## Searching crystals that contain antimony for a target volume per atom

One candidate at a time, AM05 calculations in VASP 6.6.1 give the volume per atom of 13 crystals that contain antimony, with the aim of reaching 28.386 Å³ within 0.700 Å³. The candidates are listed below together with their known mean atomic masses.

| candidate | structure | mean atomic mass (u) |
|---|---|---|
| Ca6BiSbN2 | Fm-3m | 60 |
| In5Sb4N | R3m | 108 |
| In5Sb4P | R3m | 109 |
| Nb2SbC | P6_3/mmc | 80 |
| Al10Sb5As2P3 | Pm | 56 |
| TiNiSb | half-Heusler | 76 |
| CdSb2 | Pna2_1 | 119 |
| Li3Sb | P4/mmm | 36 |
| Ca3SbN | Pm-3m | 51 |
| GaIn2Sb3 | Imm2 | 111 |
| InPb2SbO6 | P4/mmm | 75 |
| MgInSb | half-Heusler | 87 |
| Al5SbAsP3 | Pm | 42 |

Since earlier results for crystals that contain antimony show a higher mean atomic mass mostly going with a larger volume per atom, the mean atomic mass is used to guide the choice. The first candidate is GaIn2Sb3, and its volume per atom comes out as 32.834 Å³. The result is too high. Turning to a lower mean atomic mass, the next candidate is MgInSb (87 u), which gives 28.842 Å³. The crystal therefore meets the condition, and no further candidates need to be checked.